# Which of the point defects in crystals that contain scandium has the wanted maximum gap near the Fermi level?

Which of these 12 point defects in crystals that contain scandium has a maximum gap near the Fermi level of 0.84 eV, within 0.09 eV? To answer that, the candidates were calculated one at a time with PBEsol in the unnamed plane-wave code.

The table below lists the distance to the site's neighbours for each candidate, as known from earlier calculations.

| candidate | crystal structure | defect | mean distance to neighbours (Å) |
|---|---|---|---|
| ScAl2Ga3As6 | P31m | Mg-doped, cell of 36 atoms | 2.572 |
| ScGaInN3 | P3m1 | 3.7% O | 2.273 |
| Sc2GaInO6 | R3 | Zn-doped, cell of 40 atoms | 2.089 |
| Sc2Ge2Te4Se | Cm | Sn-doped, cell of 36 atoms | 3.036 |
| ScInN2 | R-3m | Zr-doped, +1.6% biaxial strain in the (0001) plane, cell of 28 atoms | 2.274 |
| Sc4InN5 | C2/m | C-doped, cell of 30 atoms | 2.272 |
| ScBiSb2Te6 | – | Ge-doped, sheet, cell of 20 atoms | 2.935 |
| ScAl2InN4 | I-4 | Zr-doped, cell of 32 atoms | 2.083 |
| Sc2GaInN4 | R-3m | Sn-doped, cell of 32 atoms | 2.210 |
| YScAlInO6 | R3 | Si-doped, cell of 40 atoms | 1.828 |
| YSc2InN4 | I-4m2 | Zn-doped, −0.75% biaxial strain in the (001) plane, cell of 40 atoms | 2.336 |
| MgScGaSnN4 | Pm | S-doped, cell of 32 atoms | 2.436 |

Earlier results for point defects in crystals that contain scandium show that those with a larger distance to the site's neighbours mostly have a smaller maximum gap near the Fermi level. That gives a sensible way to choose which candidate to try.

Starting with Zn-doped Sc2GaInO6, the calculated maximum gap near the Fermi level is 3.03 eV.

Too high, so the next choice is a crystal whose distance to the site's neighbours is larger. That is Ge-doped ScBiSb2Te6, at 2.935 Å, and it comes out at 0.78 eV.

At 0.78 eV, the result for Ge-doped ScBiSb2Te6 is within the tolerance, and the search stops after two runs.